We look for the crystal among 9 crystals of space group R-3c whose maximum zone-centre phonon frequency without LO shift is 392 cm⁻¹, within 20 cm⁻¹, and calculate the maximum zone-centre phonon frequency without LO shift of one candidate at a time with PET-OMat-S in UPET. For each candidate, earlier calculations already provide the volume per atom. The following table summarises these values.

```
candidate  volume per atom (Å³)
Sc2O3                      12.0
KNaBr3                     33.5
CrAl5                      14.9
ScCoO3                      9.7
AlBO3                       8.1
Rh2O3                      10.8
Al5Co                      14.6
YCoO3                      10.4
Al5Cu                      15.6
```

For crystals of space group R-3c, earlier results link a larger volume per atom to a lower maximum zone-centre phonon frequency without LO shift in most cases, and the search relies on this link. For the first candidate, Sc2O3, the calculation gives 623 cm⁻¹. That is too high, so the next candidate has a larger volume per atom: Al5Cu, at 15.6 Å³. It gives 324 cm⁻¹. The linear estimate from the two latest results points to a volume per atom near 14.8 Å³. The closest remaining candidate is CrAl5, at 14.9 Å³, which yields 401 cm⁻¹. The search therefore ends with this crystal, after three runs.